### Searching crystals of space group I-42m that contain arsenic for a given elastic constant C44

Which of 10 crystals of space group I-42m that contain arsenic has an elastic constant C44 of 22.2 GPa, within 1.0 GPa? We calculate the elastic constant C44 with MACE-MPA-0 in MACE 0.3.16, one candidate at a time.

For each candidate, the formation energy is already known from previous calculations. The table collects these values.

```
candidate   formation energy (eV/atom)
BeCdSn2As4                       -0.14
ZnBeSn2As4                       -0.18
In4SbAsP2                        -0.18
ZnBeSi2As4                       -0.19
BeCdPb2As4                        0.02
Al4As3P                          -0.52
ZnBePb2As4                        0.00
In4As3P                          -0.25
Al4AsP3                          -0.60
In2CdGeAs4                       -0.17
```

The choice of the next candidate follows a trend seen in earlier results for crystals of space group I-42m that contain arsenic: a higher formation energy mostly comes with a lower elastic constant C44.

We take In4SbAsP2 first and obtain an elastic constant C44 of 30.1 GPa. Since the result exceeds the target, the next candidate has a higher formation energy. We take ZnBePb2As4 (0.00 eV/atom) and find 24.5 GPa. The value lies above the target. We therefore choose BeCdPb2As4, with a higher formation energy of 0.02 eV/atom, and obtain 22.4 GPa. This is the crystal the search looks for, and the search ends after three runs.